To find which of 11 crystals of space group Cm reaches a minimum direct gap of 1.39 eV within 0.06 eV, calculations with r2SCAN in VASP are made candidate by candidate. Structural relaxation preceded these calculations and was done with rev-vdW-DF2. Already known for each candidate is the mean atomic mass, given in the following table.

\begin{tabular}{lr}
\hline
candidate & mean atomic mass (u) \\
\hline
GeSn7O8 & 64.5 \\
Ge3Pb5O8 & 86.4 \\
PtSn2Se5S & 95.5 \\
WMoTe4 & 131.7 \\
GePb7O8 & 103.2 \\
GeBiSbSe4 & 102.8 \\
GePbO2 & 78.0 \\
GaBiTeSe2 & 112.8 \\
ZnSn7Se8 & 95.5 \\
Sn2BiSb3Te8 & 130.9 \\
GaB5P2N4 & 20.1 \\
\hline
\end{tabular}

For crystals of space group Cm, earlier results indicate that the minimum direct gap is mostly smaller where the mean atomic mass is higher. The search uses this as a guide. The first candidate is Sn2BiSb3Te8, and its minimum direct gap comes out as 0.30 eV. That is too low, so a crystal with a lower mean atomic mass comes next: GePbO2, whose mean atomic mass is 78.0 u. It gives 1.89 eV. Next, because the value is too high, comes GePb7O8, whose mean atomic mass of 103.2 u is higher. Its result is 1.41 eV. With 1.41 eV, GePb7O8 meets the target, after three runs.